# Finding a crystal with a required density among crystals of two elements

We wish to identify which of 8 crystals of two elements comes within 0.400 g/cm³ of a density of 3.736 g/cm³. Each candidate is calculated separately in VASP 6.6.1 with r2SCAN+rVV10. To guide the search we use the mean atomic mass, which is known for each candidate and shown in the following table.

| candidate | structure | mean atomic mass (u) |
|---|---|---|
| Si7Sn | I-42m | 39.41 |
| Cs2Te | antifluorite | 131.14 |
| TaW3 | P2/m | 183.12 |
| BAs | zinc blende | 42.87 |
| YAu2 | I4/mmm | 160.95 |
| SiGe | Pmma | 50.36 |
| PtS | P4_2/mmc | 113.57 |
| RhRu5 | P-3m1 | 101.38 |

Among crystals of two elements, a higher mean atomic mass has mostly gone together with a higher density in earlier results. This helps us decide which candidate to try next.

1. For the first run we choose YAu2, and obtain 12.960 g/cm³.
2. The result lies above the target. We therefore turn to SiGe, which has a lower mean atomic mass of 50.36 u, and obtain 3.928 g/cm³.

This is the crystal we were looking for, and the search ends here after two runs.